The question here is the pressure at which TiNb3N4 (R-3m) attains a mean nearest-neighbour distance of 2.1650 Å, within 0.0007 Å, and it is answered by calculations with r2SCAN+rVV10 in VASP. Runs could be performed at 0, 1.5, 3 and 6 GPa and at no other settings.

The first run, at 0 GPa, gives 2.1706 Å. The value so far was too high. Since pressure usually brings the atoms closer together, the next run moved to 1.5 GPa, which gave 2.1672 Å. By a linear estimate from the last two runs, the target lies at about 2.5 GPa. At 3 GPa, the nearest setting available, the value is 2.1638 Å. The search therefore ends without a match. Its closest result is 2.1638 Å, obtained with 3 GPa. The target of 2.1650 Å lies between the results for 1.5 GPa and 3 GPa, and a straight line through them would reach it at roughly 2.5 GPa.